In this example we search among 14 films that contain zinc. The goal is an ionisation energy of 5.098 eV, within 0.070 eV. We run LDA calculations in SIESTA 5.4.2, one candidate after another. Keep in mind how the structures were prepared. They were relaxed earlier with PBEsol.

Here is a table of the band gap for all candidates. The values come from earlier calculations.

| candidate | crystal structure | film | band gap (eV) |
|---|---|---|---|
| Zn4HgTe2Se3(11-20) | R3m | 6.2 Å | 1.7 |
| MgZn2Te3(100) | – | 11 Å, Te at the surface | 2.1 |
| ZnTe(10-10) | P6_3mc | 7.4 Å | 1.5 |
| Mg2Zn3CdO6(10-10) | P31m | 9.9 Å | 1.7 |
| ZnCd3Se2S2(010) | Cm | 4.1 Å | 2.6 |
| ZnWO4(001) | P2/c | 7.4 Å | 2.0 |
| ZrZnO3(11-20) | R3c | 10.6 Å | 3.2 |
| TiZnO3(0001) | R-3 | 9.2 Å | 3.2 |
| HfZn2SnO6(010) | P2_1/c | 10.7 Å | 1.8 |
| MgZn3O4(010) | Cm | 6.5 Å | 2.0 |
| Zn3Hg2Te5(100) | I-4m2 | 6.6 Å | 1.3 |
| ZnGeN2(100) | Pna2_1 | 8.2 Å | 1.2 |
| MnZnCdTe3(010) | Imm2 | 4.4 Å | 0.5 |
| MgZn2S3(11-20) | P3m1 | 7.7 Å | 2.9 |

Here is a useful pattern from earlier results. Among films that contain zinc, the ionisation energy is mostly higher when the band gap is larger. This guides the search.

First we calculate ZnTe(10-10). The result is 5.406 eV. The result is above what we want. We turn to Zn3Hg2Te5(100), which has a smaller band gap of 1.3 eV. Its calculation gives 5.069 eV. This is the crystal we were looking for. The search stops here.